### Solution sheet: density of states near the Fermi level of films with (100) faces that contain nitrogen

We look for a crystal with a density of states near the Fermi level of 0.81 states/eV per atom, allowing 0.02 states/eV per atom. There are 10 candidates, all films with (100) faces that contain nitrogen. The calculations use r2SCAN in VASP 6.6.1, one candidate at a time. The mean nearest-neighbour distance of every candidate is known from earlier calculations. Here they are.

| candidate | crystal structure | film | mean nearest-neighbour distance (Å) |
|---|---|---|---|
| Nb3MoCN2(100) | I4mm | 8.7 Å | 2.1157 |
| Au4IN(100) | I-4m2 | 14.4 Å | 2.2048 |
| La2BiN(100) | P4/nmm | 7.2 Å | 2.5856 |
| Ti2VMoN2(100) | Imm2 | 8.0 Å | 1.9791 |
| Ti3MoN2(100) | Imm2 | 8.3 Å | 2.0222 |
| Hf6CN5(100) | C2/m | 6.8 Å | 2.1989 |
| TaWN2(100) | Imm2 | 8.7 Å | 2.1324 |
| Zr2HfTi3N6(100) | C2/m | 9.3 Å | 2.0945 |
| ZrTi2N3(100) | C2/m | 19.6 Å | 2.1096 |
| Ti5MoN6(100) | C2/m | 13.4 Å | 2.0627 |

Earlier results for films with (100) faces that contain nitrogen help here. In these, the density of states near the Fermi level is mostly lower when the mean nearest-neighbour distance is larger. Start with Ti5MoN6(100). The result is 0.44 states/eV per atom. This is too low, so we need a smaller mean nearest-neighbour distance. Ti2VMoN2(100) has 1.9791 Å. Its result is 0.81 states/eV per atom. This is the crystal we were looking for.